The pressure is sought at which AgAuPd6Sn4 (P-3m1) has a mean nearest-neighbour distance of 2.761 Å, with a tolerance of 0.002 Å. Calculations with PBE in Quantum ESPRESSO decide the question. Calculations are available only at the following settings: 0, 1.5, 3 and 6 GPa.

The search begins at 1.5 GPa, where the value obtained is 2.750 Å. The current result is too low, and pressure usually brings the atoms closer together. The search therefore moves to 0 GPa. Result: 2.762 Å. The tolerance is met, and no further runs are needed. The search took two runs. An interpolation between the runs puts the setting that gives exactly 2.761 Å near 0.12 GPa.